Films with (11-20) faces: screening by electron affinity

This record asks which of 10 films with (11-20) faces has an electron affinity of 2.475 eV, to within 0.090 eV. The electron affinity is calculated for one candidate at a time with rSCAN in VASP 6.6.1. Before these calculations, all geometries had been optimised using PBEsol. The candidates and their band gaps, as obtained in earlier calculations, are as follows:

```
candidate          crystal structure    film  band gap (eV)
GaAlN2(11-20)                   R-3m   7.3 Å           0.18
In2CS(11-20)                    P3m1   7.6 Å           0.72
MgZnO2(11-20)                   P3m1   9.8 Å           2.59
GaAlSb2(11-20)                   R3m  13.0 Å           0.77
Mg4TeS3(11-20)                  P3m1   4.2 Å           3.05
Al2SbP(11-20)                    R3m   4.1 Å           2.10
LiAlO2(11-20)                   R-3m   7.0 Å           3.85
Ge2SnTe2Se(11-20)               P3m1   8.4 Å           0.76
Al2PN(11-20)                     R3m   6.9 Å           1.74
NaLi5P2(11-20)                  P3m1  10.8 Å           1.50
```

Among films with (11-20) faces, a larger band gap has mostly gone with a smaller electron affinity in earlier results. The search used this as a guide. The first candidate is GaAlSb2(11-20), with an electron affinity of 4.139 eV. Too high. Moving to a larger band gap, the search takes Mg4TeS3(11-20), at 3.05 eV, which returns 3.031 eV. As the result exceeds the target, the next candidate has a larger band gap. LiAlO2(11-20) (3.85 eV) yields 2.127 eV. The search was closed at this point. Its rule, together with the values found so far, narrows the band gap of the crystal sought to between 3.05 eV and 3.85 eV. None of the candidates still untried lies within that range, and the closest result remains LiAlO2(11-20)'s, at 2.127 eV.